Among 9 crystals of space group Pmm2 that contain arsenic, the aim is to find one with a mean nearest-neighbour distance of 2.56 Å, within 0.02 Å, calculating one candidate at a time with PBEsol+D3(BJ) in GPAW.

The mean atomic mass is already known for every candidate and is listed below.

| candidate | mean atomic mass (u) |
|---|---|
| Al4SbAs2P | 51.31 |
| SrPbAsI | 124.16 |
| SrPbAsBr | 112.41 |
| GaInSbAs | 95.31 |
| Ga6AsP5 | 54.01 |
| SrCaAsI | 82.38 |
| Ga3SbAsP | 72.80 |
| BaCaAsI | 94.81 |
| Ga2In2SbAs2P | 83.96 |

Earlier results for crystals of space group Pmm2 that contain arsenic show that those with a higher mean atomic mass mostly have a larger mean nearest-neighbour distance. This guides the choice among the candidates.

1. A first calculation for Ga2In2SbAs2P yields 2.48 Å.
2. With the value too low, GaInSbAs follows, having a higher mean atomic mass of 95.31 u. It gives 2.55 Å.

The tolerance is satisfied, which identifies this crystal as the one the search was looking for.